I have 10 crystals of space group Cmcm to choose from, and I want one with a maximum zone-centre phonon frequency without LO shift of 898.2 cm⁻¹ within 30.0 cm⁻¹. I compute the maximum zone-centre phonon frequency without LO shift for one candidate at a time, with PBEsol in VASP.

Earlier calculations already provide the mean nearest-neighbour distance of each candidate. I list these values here.

```
candidate,mean nearest-neighbour distance (Å)
AlMoB,2.1494
Na2TeO4,1.9699
NiP,2.2650
TiTa2,2.8136
Na2SO4,1.7271
SrO2,1.8248
Ag2SiO3,1.8052
KCuO2,2.0297
Na2SeO4,1.8507
ScVO4,1.7695
```

Earlier results for crystals of space group Cmcm indicate that the maximum zone-centre phonon frequency without LO shift tends to be lower when the mean nearest-neighbour distance is larger, so I chose candidates with this in mind.

1. First I calculated AlMoB, and the maximum zone-centre phonon frequency without LO shift is 777.3 cm⁻¹.
2. The value is below the target. I therefore chose KCuO2, with its smaller mean nearest-neighbour distance of 2.0297 Å, and got 664.6 cm⁻¹.
3. The result for KCuO2 moved away from the target, against the rule of thumb, so the mean nearest-neighbour distance is not all that counts. I continue the search. Since the result is too low, I moved to Ag2SiO3, whose mean nearest-neighbour distance is smaller at 1.8052 Å. The result is 1076.8 cm⁻¹.
4. From a linear estimate over the last two runs, the mean nearest-neighbour distance should be about 1.9025 Å. The closest remaining candidate is Na2SeO4 at 1.8507 Å, which gives 892.7 cm⁻¹.

This crystal is the one that matches the target of 898.2 cm⁻¹, so the search is complete.